### Which of the crystals that contain zinc meets a target minimum optical phonon frequency

Among 13 crystals that contain zinc, one with a minimum optical phonon frequency of 26.03 cm⁻¹, within 5.00 cm⁻¹, is sought. Each candidate gets a separate PET-OMAD-S calculation in UPET 0.3.1.

The mean atomic mass is already known for every candidate:

```
candidate              mean atomic mass (u)
LuZnSn (half-Heusler)                 119.7
Zn5TeSe4 (Imm2)                        77.0
Zn4TeSe2S (Amm2)                       72.4
CaZn2N2 (P-3m1)                        39.8
ZnCd2TeS2 (P3m1)                       80.3
Zn2Al5Cu3 (Cm)                         45.6
ZnAl (WC type)                         46.2
Zn3CdSe4 (Cm)                          78.1
Zr4ZnPt (C2/m)                        104.2
SrZn2As2 (P-3m1)                       73.6
ZnCd3TeSe3 (P3m1)                      95.9
NaZn3 (Cu3Au type)                     54.8
Zn4Si3GeN8 (P-4)                       33.2
```

Among crystals that contain zinc, earlier results link a higher mean atomic mass to a lower minimum optical phonon frequency in most cases. The search uses this. The search starts with Zn2Al5Cu3, which gives 86.42 cm⁻¹. A higher mean atomic mass should lower the result, so ZnCd2TeS2 (80.3 u) follows and gives 33.08 cm⁻¹. Too high, so the search moves to a higher mean atomic mass and takes ZnCd3TeSe3 (95.9 u), which yields 26.44 cm⁻¹. With this result, the crystal sought is found after three runs.